## Screening crystals of three elements for a target density

Goal: find one of 15 crystals of three elements with a density of 6.557 g/cm³, within 0.300 g/cm³. Candidates are calculated one by one with r2SCAN in VASP 6.6.1.

For all candidates, the mean atomic mass is known in advance:

| candidate | structure | mean atomic mass (u) |
|---|---|---|
| IrW3O8 | Immm | 72.64 |
| BaTiF6 | R-3m | 37.40 |
| Sr2ZnP2 | I4/mmm | 60.51 |
| CuAg7O4 | R-3m | 73.55 |
| Mg2TeSe | I-42d | 63.80 |
| Si4Ge5Sn | Imm2 | 59.42 |
| V2CoSe4 | C2/m | 68.10 |
| ZrRh2Sn | Heusler | 103.94 |
| HfVO4 | Pmc2_1 | 48.90 |
| CoPd3Si8 | Pmmm | 50.24 |
| CoPd5Ge3 | Amm2 | 89.88 |
| HfGe2N4 | Pm | 54.25 |
| BeMoO4 | F-43m | 28.16 |
| Sn2SO5 | C2/m | 43.68 |
| ZnAuH2 | P4/mmm | 66.09 |

Earlier results for crystals of three elements show that those with a higher mean atomic mass mostly have a higher density. This guides the choice.

1. The search begins with BaTiF6, which gives 4.356 g/cm³.
2. This falls short. The next candidate, HfGe2N4, has a higher mean atomic mass of 54.25 u. Its result is 6.550 g/cm³.

This crystal meets the target of 6.557 g/cm³. The search ends here.